Using PBE in ABINIT, I searched for the strain along [0001] under uniaxial stress that gives Si7SnC8 (P3m1) a band gap of 1.065 eV, within 0.002 eV. Before these calculations, the structures were relaxed with PBEsol. Only the settings -3, -2, -1 and 0 % can be calculated here.

I start at −3 %, which gives 1.070 eV.
At the extreme setting used first, the computed value is too high. The remaining settings lie on a single side, and −2 % is taken next. It gives 1.065 eV.
This is within the tolerance, so I stopped after two runs.